For Ta2SiGe (Pmm2) I look for the strain along [010] under uniaxial stress that brings the mean nearest-neighbour distance to 2.675 Å within 0.001 Å. The runs are r2SCAN calculations done in the unnamed plane-wave code. I can only run calculations at the following settings: 0, +0.5, +1 and +1.5 %.

A first calculation at +1 % yields 2.682 Å.
With the value too high at this point, I use the fact that stretching a crystal usually moves its atoms apart. Accordingly I run 0 % next, which gives 2.675 Å.
This is within the tolerance, so I stop here.